Among 16 crystals that contain silicon, we search for one with a density of 8.67 g/cm³ within 0.20 g/cm³, calculating each candidate separately with PBE in the unnamed plane-wave code. Each candidate's mean atomic mass is known in advance and is given in the following table.

| candidate | structure | mean atomic mass (u) |
|---|---|---|
| Hf2TiMoSi4 | Pmm2 | 77 |
| MgSiGe | R3m | 42 |
| Zr2CoNi2RuSi4 | C222 | 57 |
| ZrWSi2 | Pmc2_1 | 83 |
| NiSi | P2_13 | 43 |
| TiVSi2 | Pmmm | 39 |
| Ta2Si3Ge | C2 | 86 |
| SiGe7 | R3 | 67 |
| PtSiSnC | P3m1 | 88 |
| CoRuSi4 | P4/mmm | 45 |
| Si3GeSn4O16 | Imm2 | 37 |
| TiCo4Ni3Si4 | Pm | 48 |
| Si7Ge | Pm | 34 |
| Ti5Ta3Si8 | Pmm2 | 63 |
| La2FeSiO6 | P-1 | 46 |
| NbSi5C6 | P3m1 | 25 |

Earlier results for crystals that contain silicon show that those with a higher mean atomic mass mostly have a higher density. This was used to guide the choice of the next candidate.

1. The first candidate is Si3GeSn4O16, and its density comes out as 5.85 g/cm³.
2. Because this is too low, we move to a higher mean atomic mass and calculate SiGe7, whose mean atomic mass is 67 u. This gives 5.19 g/cm³.
3. SiGe7 moves the result away from the target instead of closer, so other factors besides the mean atomic mass matter. The search goes on. Since the value is too low, the next candidate is PtSiSnC, with a higher mean atomic mass of 88 u. Its result is 8.81 g/cm³.

This crystal is therefore the one the search was looking for.